Here we search for a bulk modulus of 46.8 GPa, within 6.0 GPa, among 12 crystals of space group Pm-3m. Candidates are calculated one at a time with PET-OMat-S in UPET. Earlier calculations give the mean nearest-neighbour distance of each candidate, listed in the table below.

| candidate | mean nearest-neighbour distance (Å) |
|---|---|
| La3InSi | 3.09 |
| Ga3AlAs4 | 2.68 |
| Na8SeS3 | 2.87 |
| AlFe3B | 2.06 |
| CdNi3C | 2.09 |
| Hg3PbTe4 | 3.14 |
| Mg3H3N | 2.11 |
| MgZn3Se4 | 2.71 |
| CdSn3Te4 | 3.17 |
| Li8SeS3 | 2.49 |
| K8SeS3 | 3.26 |
| Pb4Se3S | 3.08 |

Earlier results tell us something useful here: among crystals of space group Pm-3m, the bulk modulus is mostly lower when the mean nearest-neighbour distance is larger. The choice of candidates follows this trend.

We start with La3InSi. Its bulk modulus is 33.2 GPa. The value is too low, so we choose Pb4Se3S, which has a smaller mean nearest-neighbour distance of 3.08 Å. The calculation gives 46.6 GPa. That is close enough to the target of 46.8 GPa, so the search ends with this crystal after two runs.